Identification among crystals that contain cadmium of a crystal with a given effective electron mass

The question addressed here is which of 10 crystals that contain cadmium reaches an effective electron mass of 0.34 mₑ, with a tolerance of 0.01 mₑ. It is answered by calculating the effective electron mass with WC in SIESTA 5.4.2, candidate by candidate. The crystal structures had been relaxed with r2SCAN before these calculations were performed.

The table below shows the band gap of each candidate, as obtained in earlier calculations.

| candidate | structure | band gap (eV) |
|---|---|---|
| Al4CdO7 | C2/c | 3.09 |
| MgCdSn2O6 | R3 | 1.67 |
| Cd5Te3Se2 | Cm | 0.46 |
| CdSnO3 | R-3 | 0.99 |
| ZnCdSiGeO6 | R3 | 2.42 |
| MgZn2CdS4 | Amm2 | 1.93 |
| Zn2Cd2TeSe2S | Pmm2 | 0.65 |
| Cd4TeSe2S | Pmm2 | 0.35 |
| MgZn2CdSi2O8 | C2 | 2.61 |
| Cd6TeS5 | C2 | 0.84 |

Previous results for crystals that contain cadmium suggest that the effective electron mass is mostly larger when the band gap is larger, and the candidates are chosen accordingly. MgCdSn2O6 is taken as the starting candidate, and its effective electron mass is found to be 0.22 mₑ. Too low. The search turns to MgZn2CdSi2O8, whose band gap of 2.61 eV is larger, and finds 0.34 mₑ. This is close enough to the target of 0.34 mₑ, and the search concludes with this crystal after two runs.